The question addressed here is which of 15 crystals that contain molybdenum has a maximum zone-centre phonon frequency without LO shift of 163.66 cm⁻¹, within 10.00 cm⁻¹. The maximum zone-centre phonon frequency without LO shift is calculated for one candidate at a time with rev-vdW-DF2 in CP2K. The following table lists the candidates together with their mean atomic mass, which is already known.

| candidate | structure | mean atomic mass (u) |
|---|---|---|
| MoSnS4 | P-6m2 | 57.15 |
| MoSeS | P-3m1 | 68.99 |
| WMoSe4 | P-6m2 | 99.28 |
| PtMoS4 | P2/m | 69.88 |
| Pt2Mo | I4/mmm | 162.04 |
| MoSeS | P6_3mc | 68.99 |
| WMoTe3Se | P3m1 | 123.59 |
| MoB | Cmcm | 53.38 |
| PtMoSe4 | C2/m | 101.15 |
| TaMoS4 | P-6m2 | 67.52 |
| Mo4Te5SeS2 | P3m1 | 97.07 |
| Ti2PtMo | Heusler | 96.69 |
| TaMoN | P4/nmm | 96.97 |
| WMoTe3S | P3m1 | 115.77 |
| HfMoS4 | P-6m2 | 67.11 |

The choice of candidates rests on earlier findings for crystals that contain molybdenum, according to which their mean atomic masses and maximum zone-centre phonon frequencies without LO shift mostly vary in opposite directions.

1. The first candidate is HfMoS4, and its maximum zone-centre phonon frequency without LO shift comes out at 424.59 cm⁻¹.
2. The value lies above the target. The next candidate is therefore WMoTe3Se, with a higher mean atomic mass of 123.59 u, and its calculation yields 303.99 cm⁻¹.
3. This result is too high, so a crystal with a higher mean atomic mass is taken next: Pt2Mo, whose mean atomic mass is 162.04 u. It gives 170.20 cm⁻¹.

This crystal thus satisfies the condition of the search, which ends here.